At which pressure does the minimum direct gap of H3C4S2NO (P-1) reach 1.422 eV, within 0.030 eV? I answer this with TASK calculations in VASP. For the structures themselves I relied on a prior relaxation with HSE06+D3. For this exercise, runs are possible at 0, 2, 4 and 6 GPa only.

The first calculation is at 0 GPa. It gives 1.698 eV. Too high on the first run, at a setting that cannot be pushed further: so the remaining candidates all lie on one side. The next run uses 2 GPa and gives 1.417 eV. That is close enough to 1.422 eV, and the search ends. An interpolation between the runs gives about 1.96 GPa for exactly 1.422 eV.